Search over biaxial strain in the (001) plane for a given maximum zone-centre phonon frequency without LO shift of TiCo (CsCl type)

This search varies the biaxial strain in the (001) plane for TiCo (CsCl type). The target maximum zone-centre phonon frequency without LO shift is 212.2 cm⁻¹, within 0.7 cm⁻¹. Each run is a calculation with PET-OMat-S in UPET 0.3.1. Only the settings -1.5, -0.75, 0, +0.75 and +1.5 % can be computed.

First run at -0.75 %. Result: 222.7 cm⁻¹. The result lies above the target. A second run at +0.75 % is needed to find the direction. It gives 215.5 cm⁻¹.

Drawing a straight line through the last two results points to about +1.44 %. The next run is at +1.5 %, the nearest possible. It gives 212.0 cm⁻¹. The target 212.2 cm⁻¹ is met within the tolerance. The search ends here.